## Matching a target surface energy across films that contain indium

This search asks which of 11 films that contain indium has a surface energy of 0.437 J/m², within 0.030 J/m². We calculate the surface energy with PET-OMAD-S in UPET, one candidate at a time.

The table below shows the mean nearest-neighbour distance of each candidate, as found in earlier calculations.

```
candidate           crystal structure    film  mean nearest-neighbour distance (Å)
Al3In2As3P2(11-20)                R3m   4.0 Å                               2.4121
GaIn2(001)                     I4/mmm  12.6 Å                               3.0679
InCuTeS(11-20)                    R3m   4.2 Å                               2.3739
AlIn4P5(100)                      I-4   4.6 Å                               2.4500
InCuTe2(010)                     C2/m   4.1 Å                               2.4964
Ga3In2P5(100)                    Imm2   8.0 Å                               2.3726
YSc2InN4(100)                   I-4m2   9.2 Å                               2.2107
AlInO3(10-10)                P6_3/mmc   8.5 Å                               1.9078
InAu(110)                      P4/mmm   7.8 Å                               2.8864
MgHfIn2O6(11-20)                P-3m1   3.5 Å                               2.0287
In3As2P(11-20)                   P3m1   6.4 Å                               2.5804
```

Earlier results for films that contain indium show that those with a larger mean nearest-neighbour distance mostly have a lower surface energy. This guides the choice among the candidates. For Ga3In2P5(100), the first candidate, the calculation yields 0.763 J/m². To bring the value down, the next candidate is InAu(110), with a larger mean nearest-neighbour distance of 2.8864 Å. It gives 0.470 J/m². A linear estimate through the last two results gives a mean nearest-neighbour distance of about 2.9443 Å for the target. GaIn2(001), at 3.0679 Å, comes closest among those left and yields 0.447 J/m². That matches the target of 0.437 J/m² within the tolerance, and the search ends after three runs.